At what biaxial strain in the (0001) plane does Ba3BPO3 (P6_3/mmc) have a density of 4.708 g/cm³, to within 0.008 g/cm³? I find out with calculations in the unnamed code, using PBEsol. The available settings are limited to -1, 0, +1 and +2 %. No other settings can be run.

Beginning with 0 %, I get 4.815 g/cm³. Because stretching a crystal usually lowers its density, a value that is too high tells me which side to search. I choose +2 % and obtain 4.703 g/cm³. With this value inside the tolerance, the search is complete after two runs.